# Search among crystals of space group P6_3/mmc for a specified Young's modulus

For 8 crystals of space group P6_3/mmc, the task is to find one whose Young's modulus equals 68 GPa within 1 GPa, by calculating the Young's modulus of single candidates in the unnamed code with PBE+D3(BJ).

Values of mean nearest-neighbour distance from earlier calculations are given for all candidates in the following table.

| candidate | mean nearest-neighbour distance (Å) |
|---|---|
| InTe | 2.824 |
| FeSe2 | 2.408 |
| GaS | 2.341 |
| GaTe | 2.559 |
| IrS2 | 2.397 |
| TaSe2 | 2.594 |
| HfSe2 | 2.688 |
| RuSe2 | 2.490 |

For crystals of space group P6_3/mmc, earlier results indicate that the Young's modulus is mostly lower where the mean nearest-neighbour distance is larger. The candidates are chosen on this basis.

1. Starting with HfSe2, a value of 48 GPa was obtained.
2. Being below the target, the result points to a smaller mean nearest-neighbour distance. For IrS2 (mean nearest-neighbour distance 2.397 Å), the calculation gave 68 GPa.

The search concludes with IrS2, for which 68 GPa is obtained, within tolerance of the target.